### Share of Ge replaced by Si and the longitudinal speed of sound of NbCoGe (half-Heusler)

We seek the share of Ge replaced by Si at which NbCoGe (half-Heusler) has a longitudinal speed of sound of 6.8 km/s, within 0.1 km/s. The answer comes from HSE06 calculations in VASP 6.6.1. We can compute results at 0, 25, 50, 75 and 100 %, and at no other setting.

At 50 %, the first run yields 7.0 km/s. This value is too high. With only one run, the direction is open. A second run at 100 % gives 7.4 km/s.

A straight line through the last two runs reaches the target at about 25 %. The nearest available setting is 25 %. It gives 6.8 km/s. This meets the target of 6.8 km/s within the tolerance. The search ends after three runs.